An elastic constant C11 of 143.0 GPa, within 2.0 GPa, is sought among 9 crystals that contain zirconium, calculating the candidates one by one with PBE+D3(BJ) in the unnamed code. The following table gives, for each candidate, the mean nearest-neighbour distance obtained in earlier calculations.

| candidate | structure | mean nearest-neighbour distance (Å) |
|---|---|---|
| Zr3Hf4TiS16 | P-3m1 | 2.514 |
| ZrTiS4 | P-3m1 | 2.488 |
| Ba2ZrHfO6 | P4/mmm | 2.267 |
| ZrHf2Te3Se3 | P3m1 | 2.740 |
| Zr2SeS3 | P3m1 | 2.577 |
| ZrWTe2S2 | P-6m2 | 2.650 |
| Zr4Te3Se3S2 | P3m1 | 2.703 |
| Zr3HfP4I4 | P3m1 | 2.683 |
| Zr3PtSe8 | P-3m1 | 2.623 |

The choice is guided by earlier results for crystals that contain zirconium, in which the elastic constant C11 is mostly lower where the mean nearest-neighbour distance is larger.

For ZrWTe2S2, the first candidate, the elastic constant C11 comes out as 129.5 GPa. This result is too low, so a crystal with a smaller mean nearest-neighbour distance is taken next: Zr3PtSe8, with a mean nearest-neighbour distance of 2.623 Å. It gives 95.2 GPa. Contrary to the rule of thumb, Zr3PtSe8 lies further from the target, which shows that the mean nearest-neighbour distance does not decide alone. The search continues. Since the result is too low, Zr3Hf4TiS16 is taken next, with its smaller mean nearest-neighbour distance of 2.514 Å. It gives 144.3 GPa. The crystal sought is thus found, its value meeting the target of 143.0 GPa within the tolerance.